Adjusting strain along [100] under uniaxial stress to reach a chosen mean nearest-neighbour distance in SnPb2Se2S (Immm)

At which strain along [100] under uniaxial stress does the mean nearest-neighbour distance of SnPb2Se2S (Immm) come to 2.964 Å, within 0.001 Å? Calculations with PBEsol, run in VASP, are used to settle this. The available settings are -1.5, -0.75, 0, +0.75 and +1.5 %, and runs at any other setting are not possible.

The initial run is made at -1.5 % and returns 2.944 Å. The value obtained so far is too low. Because stretching a crystal usually moves its atoms apart, the search moves to 0 %, which gives 2.954 Å.

A linear estimate based on the last two runs gives about +1.50 %, and the run at the nearest available setting, +1.5 %, results in 2.964 Å. This result lies within the tolerance around the target of 2.964 Å, so the search stops here after three runs.